The question addressed here is which biaxial strain in the (111) plane yields a volume per atom of 15.01 Å³ for Pd3Sn (Cu3Au type), within 0.05 Å³. It is answered by LDA calculations in the unnamed code. Runs can be carried out at -3, -1.5, 0, +1.5 and +3 % and at no other settings.

A first run at +3 % gives 15.78 Å³. Because stretching a crystal usually gives it more volume, and the current value is too high, the search was moved to +1.5 %. There, 15.53 Å³ was obtained. The straight line through the two latest values crosses the target at roughly −1.6 %. Accordingly, −1.5 % is chosen as the nearest available setting, and 15.02 Å³ is obtained. The target value, 15.01 Å³, is thus reached within the tolerance, and the search was stopped.